## Sheets that contain zirconium screened by band gap

Which of 9 sheets that contain zirconium has a band gap of 1.453 eV, within 0.060 eV? The band gap is calculated with r2SCAN+D3(BJ)-ATM in the unnamed code, one candidate at a time.

Earlier calculations give the mean nearest-neighbour distance for each candidate, as listed below.

```
candidate            form  mean nearest-neighbour distance (Å)
ZrS3             2 layers                               2.3366
ZrTiTe4      single layer                               2.8101
ZrHfSn2S8        2 layers                               2.5408
ZrHf2Se6         4 layers                               2.6721
Zr8IBrN8Cl6  single layer                               2.3188
Zr4BrN4Cl3   single layer                               2.3105
ZrHfS4           3 layers                               2.5458
Zr4IN4Cl3    single layer                               2.3283
ZrTiS6       single layer                               2.2909
```

Among sheets that contain zirconium, a larger mean nearest-neighbour distance mostly goes with a smaller band gap, according to earlier results. The search uses this as a guide. The first calculation, for Zr4BrN4Cl3, gives 2.263 eV. The result is above the target. A crystal with a larger mean nearest-neighbour distance is next, ZrHfSn2S8 at 2.5408 Å, and it gives 1.610 eV. The last two results, on a straight line, point to a mean nearest-neighbour distance of about 2.5962 Å. Among those left, ZrHfS4 is closest with 2.5458 Å. Its result is 1.453 eV. The result meets the target value 1.453 eV. This crystal is the one sought, found after three runs.